Out of 9 crystals of space group P4/m, the goal is one with a transverse speed of sound of 5.588 km/s, within 0.050 km/s. Candidates are calculated one after another with MACE-MPA-0 in MACE 0.3.16. The mean atomic mass of each candidate, known in advance, is listed here.

\begin{tabular}{lr}
\hline
candidate & mean atomic mass (u) \\
\hline
ZrNbPb2O6 & 69 \\
VCrNi8 & 57 \\
HfGe2SnO6 & 54 \\
Sr2ZrPbO6 & 57 \\
Sr2HfTiO6 & 50 \\
Sr2HfPbO6 & 66 \\
Sc8AlInN10 & 32 \\
Li2TaNbO6 & 38 \\
Li2TaAsO6 & 37 \\
\hline
\end{tabular}

Among crystals of space group P4/m, a higher mean atomic mass has mostly gone together with a lower transverse speed of sound in earlier results, and we can use that to pick candidates.

1. The first candidate is Sr2HfPbO6, and its transverse speed of sound comes out at 3.179 km/s.
2. We are below the target, so I chose Sc8AlInN10, which has a lower mean atomic mass (32 u). The calculation gives 5.559 km/s.

So this crystal is the one, found after two runs.